### Films that contain lithium: selecting by surface energy

Target: a surface energy of 1.20 J/m², within 0.04 J/m². Candidates: 14 films that contain lithium. Method: PET-MAD-S 1.6+D3(BJ) in UPET, one calculation at a time. Below is the mean nearest-neighbour distance for each candidate, taken from earlier calculations.

```
candidate           crystal structure    film  mean nearest-neighbour distance (Å)
NaLi2Sc3N3Cl3(010)                 Cm  15.0 Å                               2.1916
LiBeAs(100)                    P4/nmm   9.4 Å                               2.3502
Li2Te(111)               antifluorite   7.4 Å                               2.7385
Li2S(111)                antifluorite   6.6 Å                               2.4133
Na3Li3I2Cl4(110)                 P2/m  10.4 Å                               2.4660
CsLiTeO4(100)                     I-4   9.1 Å                               1.9926
CaLi2SiO4(100)                  I-42m  12.6 Å                               1.7874
LiI(110)                    rock salt  10.5 Å                               2.8473
Li3Zn2SbO6(010)                  C2/m   9.0 Å                               1.9936
Li2ZrF6(10-10)                  P-31m  12.9 Å                               1.9531
Li2TiF6(001)                 P4_2/mnm  17.8 Å                               1.8853
LiAlO2(001)                  P4_12_12   6.3 Å                               1.7321
LiZnSb(10-10)                  P6_3mc  15.5 Å                               2.6359
CaLiP(10-10)                    P-62m   6.0 Å                               2.6334
```

The choice rests on earlier results for films that contain lithium. In these, the surface energy mostly falls as the mean nearest-neighbour distance rises.

First candidate: CaLiP(10-10), giving 1.31 J/m². The result is above the target. So the next pick is Li2Te(111), with a larger mean nearest-neighbour distance of 2.7385 Å. It gives 0.39 J/m². Draw a straight line through the last two results. The target falls at a mean nearest-neighbour distance of roughly 2.6460 Å. Next: LiZnSb(10-10), with 2.6359 Å. It gives 1.19 J/m². This is the crystal that was sought.